Calculations with PBE+D3(BJ) in the unnamed plane-wave code were used to find the biaxial strain in the (001) plane that brings the mean nearest-neighbour distance of In2BiSb (P4mm) to 3.086 Å within 0.001 Å. Calculations are available only at 0, +0.75, +1.5 and +2.25 %.

The search starts at 0 %, with a result of 3.068 Å. It is known that stretching a crystal usually moves its atoms apart. As the value so far is too low, the next run used +0.75 % and yielded 3.076 Å. A straight line through the last two runs reaches the target at about +1.69 %. The nearest available setting is +1.5 %, which gives 3.083 Å. Moving on in the same direction to +2.25 % gives 3.090 Å. The results at the neighbouring settings +1.5 % and +2.25 % enclose the target of 3.086 Å, and both miss it by more than the tolerance. The closest value, 3.083 Å, belongs to +1.5 %. Linear interpolation places the target near +1.82 %.